The aim was to find which of 12 crystals of four elements had a density of states near the Fermi level of 0.114 states/eV per atom, within 0.020 states/eV per atom. The density of states near the Fermi level was calculated for one candidate at a time with optPBE-vdW in VASP. The table below records the mean nearest-neighbour distance of each candidate, taken from earlier calculations.

```
candidate    structure  mean nearest-neighbour distance (Å)
TiPdSiGe        Pmn2_1                               2.5679
Zn2SiSnBi4         I-4                               2.7832
Ti2MoSi4Ge2       C222                               2.5738
CaCoNiSn2        I-4m2                               2.7010
Ti2TaSi4Ge2       C222                               2.5910
TiNiSiGe        Pmn2_1                               2.4319
Ti2VSi4Ge2        C222                               2.5788
TiCoSiGe        Pmn2_1                               2.4251
ZrW2MoN2          Amm2                               2.0779
TiPtSiGe        Pmn2_1                               2.5429
ScInGe2Te5        P3m1                               2.9469
CaCoNiGe2        I-4m2                               2.5220
```

Earlier results for crystals of four elements showed that those with a larger mean nearest-neighbour distance mostly had a lower density of states near the Fermi level. This trend guided the choice of candidates. The first candidate was TiPdSiGe, with a calculated density of states near the Fermi level of 0.365 states/eV per atom. Too high. A larger mean nearest-neighbour distance was sought, and Zn2SiSnBi4, at 2.7832 Å, gave 0.103 states/eV per atom. The search ended with Zn2SiSnBi4, which gave 0.103 states/eV per atom and met the target.